### Screening crystals that contain phosphorus by band gap

We search 8 crystals that contain phosphorus for a band gap of 0.5 eV, within 0.1 eV, using SCAN calculations in GPAW 26.7.0, one candidate after another. Before these calculations, the structures had been relaxed with another method, PBEsol. Known in advance is the mean atomic mass of each candidate, as listed here:

```
candidate,structure,mean atomic mass (u)
Al2GaInP4,Cm,45
NaPF6,R-3,21
Al3SbAsP,P3m1,51
AlBPN,P3m1,21
Al6SbAs3P2,P31m,48
Al3BP4,P-43m,27
Ga3SbAsP,P3m1,73
In3SbAsP,P3m1,95
```

To pick the next candidate, we use a trend seen in earlier results for crystals that contain phosphorus: a higher mean atomic mass mostly comes with a smaller band gap.

The first candidate is NaPF6, with a band gap of 8.3 eV. Since the result is too high, we pick a crystal with a higher mean atomic mass, namely In3SbAsP (95 u), and get 0.0 eV. Too low. A lower mean atomic mass is needed, so Ga3SbAsP (73 u) is next, giving 0.0 eV. Since the result is too low, we pick a crystal with a lower mean atomic mass, namely Al3SbAsP (51 u), and get 0.7 eV. After four runs, the search stops without a match. The results so far and the rule behind the search say that the wanted crystal should have a mean atomic mass between 51 u and 73 u. None of the untried candidates falls in that range. The closest result was that of Al3SbAsP, with 0.7 eV.